It is to be determined at which thickness of a film with (110) faces the ionisation energy of RbBr (rock salt) reaches 5.492 eV, within 0.002 eV. This is answered by calculations with PBEsol in VASP. Calculations can be performed only at 4.8, 9.7, 14.5 and 19.4 Å.

The initial setting is 14.5 Å, for which the calculation gives 5.495 eV. As the value exceeds the target and the direction of change is not yet known, a further run at 19.4 Å is carried out. It yields 5.491 eV. With this result inside the tolerance, the search is complete after two runs.